The question addressed was at which biaxial strain in the (010) plane the density of AlGa3O6 (Cm) attains 5.446 g/cm³, within 0.008 g/cm³. It was answered by PBEsol calculations performed with VASP 6.6.1. Runs are available at -2.25, -1.5, -0.75 and 0 % only.

Initially, -2.25 % was used, and 5.503 g/cm³ was obtained. A value that is too high has been obtained up to this point. Since stretching a crystal usually lowers its density, the setting -1.5 % is selected next, and the result is 5.447 g/cm³. The target of 5.446 g/cm³ is thus met within the tolerance, and the search is ended after two runs.